Which of the crystals that contain barium has the shear modulus we want

Which of these 12 crystals that contain barium has a shear modulus of 54 GPa, give or take 3 GPa? We go through them one by one, computing the shear modulus with rigid-ion Morse in LAMMPS 22 Jul 2025.

Earlier calculations provide the volume per atom for all of the candidates, collected in this table:

| candidate | volume per atom (Å³) |
|---|---|
| Ba4CaO5 (I4/m) | 19.3 |
| Ba6SiGeO10 (I-42m) | 17.3 |
| Ba2SrO3 (P-3m1) | 19.5 |
| BaCaZr2O6 (Amm2) | 14.4 |
| BaSr2O3 (P-3m1) | 18.2 |
| BaSrZrTiO6 (P4/nmm) | 13.4 |
| BaO (NiAs type) | 20.9 |
| Ba2SrZr2SnO9 (Cmmm) | 14.4 |
| Ba2ZrO4 (I4/mmm) | 17.0 |
| Ba4CaSn5O15 (P4/mmm) | 13.8 |
| BaLi2O2 (I4_1/amd) | 16.3 |
| Ba4ZrTiSn2O12 (I4/mmm) | 13.9 |

For crystals that contain barium, earlier results show that the volume per atom and the shear modulus mostly move in opposite directions, with a larger volume per atom going along with a lower shear modulus, and that guides the search. The first candidate is BaO, with a shear modulus of 27 GPa. The value is too low. The next choice is therefore BaSr2O3, which has a smaller volume per atom of 18.2 Å³, and its result is 37 GPa. The linear estimate from the last two results is a volume per atom of about 13.6 Å³. Of those left, BaSrZrTiO6 is nearest, with 13.4 Å³, and it comes out at 90 GPa. Drawing a straight line through the last two points, the target should sit near a volume per atom of 16.7 Å³. The closest remaining candidate is Ba2ZrO4, at 17.0 Å³, which gives 55 GPa. So this is the crystal we were looking for.